### Step by step: choosing the thickness of a film with (010) faces for a wanted density of states near the Fermi level in Ta3CN2 (Amm2)

Using RPBE in SIESTA 5.4.2, we will search for the thickness of a film with (010) faces at which the density of states near the Fermi level of Ta3CN2 (Amm2) comes to 1.04 states/eV per atom, allowing a deviation of 0.04 states/eV per atom. Before these calculations, the crystal structures had been relaxed with PBE. For this question, the allowed settings are 4.6, 9.2, 13.8 and 18.4 Å. A run at any other setting is not possible.

To begin, a run at 18.4 Å yields 0.35 states/eV per atom.

With the first run at the end of the range and its value too low, the settings on one side are all that is left. The run with 13.8 Å gives 0.36 states/eV per atom.

That moved toward the target but fell short. The next run is at 4.6 Å, further along, and gives 1.06 states/eV per atom.

Here the result matches the target of 1.04 states/eV per atom within the tolerance, and the search ends.